The target is a lattice parameter b of 9.3438 Å for Ti2Ta3NbC6 (C2), with a tolerance of 0.0080 Å. The setting varied is pressure, and each point is calculated with MACE-MPA-0 in MACE 0.3.16. Calculations are available only at 0, 5, 10 and 20 GPa.

A first calculation at 0 GPa returns 9.3931 Å.

Because pressure usually shortens the lattice parameters, a value that is too high points to 5 GPa as the next setting. That run gives 9.3473 Å. With the result this close to 9.3438 Å, within the tolerance, no further runs are needed. The search took two runs.